# Identifying a crystal with a specified volume per atom among crystals of three elements

The question is which of 10 crystals of three elements has a volume per atom within 0.800 Å³ of 8.591 Å³. PBEsol calculations in VASP 6.6.1 are done for one candidate at a time. The mean atomic mass of each candidate is already known and is listed below.

```
candidate	mean atomic mass (u)
V3Ga2N (P4_132)	51.05
Al3InN4 (Pmm2)	31.47
Tl3IBr2 (P-6m2)	149.97
W2MoSi6 (I4/mmm)	70.24
Si3C3N8 (Pm)	16.60
Zr3HfSe8 (P4/mmm)	90.33
AgAu5Pt6 (I4mm)	188.60
NaTlCl3 (Fm-3m)	66.74
Au2BrCl (I4_1md)	127.32
Si3Ge3Sn2 (Cm)	67.45
```

Earlier results for crystals of three elements show that those with a higher mean atomic mass mostly have a larger volume per atom. This was used to guide the choice.

1. Si3Ge3Sn2 is calculated first. Its volume per atom is 24.315 Å³.
2. Since the value is too high, the next candidate should have a lower mean atomic mass. Al3InN4 (31.47 u) is chosen and gives 11.562 Å³.
3. A straight line through the last two results puts the target at a mean atomic mass of about 23.09 u. Of the crystals left, Si3C3N8 comes nearest, at 16.60 u, and gives 8.182 Å³.

The search ends here, as this crystal fits the target. In total, three runs were made.